### Which strain along [010] under uniaxial stress sets the density of HfTi3O8 (Immm) to a given value

Target: density of HfTi3O8 (Immm) equal to 5.785 g/cm³ within 0.005 g/cm³, varying strain along [010] under uniaxial stress. Method PET-OMAD-S, code UPET. The setting can only take the values -0.75, 0, +0.75 and +1.5 %.

The initial calculation at 0 % gives 5.755 g/cm³.

The last value is too low, and stretching a crystal usually lowers its density. The next setting is therefore -0.75 %, with a result of 5.785 g/cm³. That is close enough to 5.785 g/cm³ to be within the tolerance, so no further runs are needed.